Picking a crystal by its band gap from crystals of space group I-42d

One of 10 crystals of space group I-42d is wanted whose band gap is 1.472 eV within 0.070 eV. The band gap comes from rev-vdW-DF2 runs in CP2K 2026.2, one crystal per run. Relaxation of the structures had been done earlier, with PBEsol.

For all candidates, the mean atomic mass is known in advance:

\begin{tabular}{lr}
\hline
candidate & mean atomic mass (u) \\
\hline
LiInSe2 & 70 \\
InAlN2 & 42 \\
InCuSe2 & 84 \\
InAgSe2 & 95 \\
GeS2 & 46 \\
ScCuSe2 & 67 \\
KInSe2 & 78 \\
In2SnPb & 139 \\
LiGaTe2 & 83 \\
GaInP2 & 62 \\
\hline
\end{tabular}

In earlier results for crystals of space group I-42d, mean atomic masses and band gaps mostly move in opposite directions: a higher mean atomic mass, a smaller band gap. The selection follows this trend.

First run: InCuSe2, giving 0.000 eV. Too low, so next comes a crystal with a lower mean atomic mass: InAlN2, at 42 u. It gives 1.436 eV. The target is met by InAlN2, at 1.436 eV, found after two runs.